Which of 11 crystals of space group Pmma has a maximum zone-centre phonon frequency without LO shift of 400.6 cm⁻¹, within 30.0 cm⁻¹? The maximum zone-centre phonon frequency without LO shift is calculated with SevenNet-l3i5 in SevenNet 0.13.0, one candidate at a time. For each candidate, the mean atomic mass is already available:

```json
[
  {"candidate": "CuAgSn2", "mean atomic mass (u)": 102},
  {"candidate": "LaHfNO2", "mean atomic mass (u)": 73},
  {"candidate": "MnCoTe2", "mean atomic mass (u)": 92},
  {"candidate": "HfRuSi2", "mean atomic mass (u)": 84},
  {"candidate": "NbCd", "mean atomic mass (u)": 103},
  {"candidate": "ZnCdSnO4", "mean atomic mass (u)": 51},
  {"candidate": "LaZrNO2", "mean atomic mass (u)": 55},
  {"candidate": "TiPd", "mean atomic mass (u)": 77},
  {"candidate": "PtW", "mean atomic mass (u)": 189},
  {"candidate": "Pt2SiGe", "mean atomic mass (u)": 123},
  {"candidate": "HfPdSi2", "mean atomic mass (u)": 85}
]
```

The search is guided by a trend seen in earlier results for crystals of space group Pmma: where the mean atomic mass is higher, the maximum zone-centre phonon frequency without LO shift is mostly lower.

1. First comes MnCoTe2. Its maximum zone-centre phonon frequency without LO shift is 231.5 cm⁻¹.
2. The result is too low. A crystal with a lower mean atomic mass follows, LaHfNO2 at 73 u, and gives 837.3 cm⁻¹.
3. A straight line through the last two results puts the target at a mean atomic mass of about 87 u. Of the crystals left, HfPdSi2 comes nearest (85 u) and gives 354.2 cm⁻¹.
4. By a linear estimate, the target lies at a mean atomic mass of about 84 u. The next candidate is HfRuSi2, nearest at 84 u, with a result of 401.9 cm⁻¹.

Its result meets the target of 400.6 cm⁻¹ within the tolerance, and the search among the crystals ends.